**Target transverse speed of sound for LaP (rock salt): search over share of P replaced by Sb**

The aim is to find the share of P replaced by Sb at which the transverse speed of sound of LaP (rock salt) reaches 2.20 km/s, within 0.04 km/s. This is determined by calculations with PBEsol in VASP 6.6.1. Calculations are available only at the following settings: 0, 25, 50, 75 and 100 %.

Run 1 is made at 25 % and gives 2.71 km/s. Too high so far. The direction cannot be inferred from a single run, so the next run is at 50 %, with a result of 2.51 km/s. A linear estimate based on the last two runs points to about 89 %, and the nearest available setting, 100 %, yields 2.19 km/s. This meets the target: at 100 %, the value is 2.19 km/s, found after three runs.